# Finding the biaxial strain in the (0001) plane at which InN (wurtzite) reaches a given longitudinal speed of sound

Here it is shown how the biaxial strain in the (0001) plane can be found at which the longitudinal speed of sound of InN (wurtzite) equals 5.20 km/s to within 0.01 km/s. Each run is a calculation with PBEsol in Quantum ESPRESSO. Runs are restricted to a fixed set of settings, namely 0, +1.2, +2.4 and +3.6 %.

The search is started at +1.2 %, where 5.40 km/s is obtained.

Here the result lies too high. To find out which way to go, a second run is needed, and it is made at +2.4 %. A value of 5.30 km/s is obtained.

A straight line through the last two runs reaches the target at about +3.6 %. The nearest setting available is +3.6 %, where 5.19 km/s is obtained.

The target is therefore met within the tolerance, and the search ends here after three runs.